**Searching crystals that contain magnesium for a target formation energy**

This page records a search among 12 crystals that contain magnesium for a formation energy of −1.701 eV/atom, with a tolerance of 0.100 eV/atom. Each candidate is calculated in turn with SevenNet-l3i5 in SevenNet 0.13.0. We already have the mean nearest-neighbour distances of all the candidates from earlier work:

| candidate | mean nearest-neighbour distance (Å) |
|---|---|
| Mg2GeSnO6 (C2/m) | 2.00 |
| Mg5Zn2S7 (Immm) | 2.59 |
| Mg3SeO2 (P-3m1) | 2.31 |
| MgZnCdO3 (Cm) | 2.03 |
| La2MgO4 (I4/mmm) | 2.14 |
| MgRhP2 (R3m) | 2.30 |
| Mg2Ti3O8 (P6_3mc) | 1.96 |
| Mg2Si (antifluorite) | 2.75 |
| Mg3Ni8Pd (P-4m2) | 2.51 |
| Mg5ZnS6 (R3) | 2.42 |
| MgScAu2 (Heusler) | 2.91 |
| Mg5Zn2Se7 (Immm) | 2.72 |

Earlier results for crystals that contain magnesium show that those with a larger mean nearest-neighbour distance mostly have a higher formation energy, which guides the choice.

For Mg2GeSnO6, the first candidate, the calculated formation energy is −1.951 eV/atom. The value falls short of the target, which points to a larger mean nearest-neighbour distance. The next candidate is MgZnCdO3, with 2.03 Å, giving −1.674 eV/atom. That matches the target of −1.701 eV/atom, and the search stops after two runs.